We determine the strain along [010] under uniaxial stress at which the volume per atom of TiIrO4 (Pmmm) reaches 10.90 Å³ to within 0.01 Å³, using MACE-MPA-0 calculations performed with MACE. Calculations could be carried out only at -1, 0, +1 and +2 %.

We begin at 0 %, which gives 10.97 Å³.

The value obtained so far is too high. Since stretching a crystal usually gives it more volume, the next run used -1 %, which gave 10.91 Å³. The value thus meets the target of 10.90 Å³ within the stated tolerance, and the search ends here after two runs.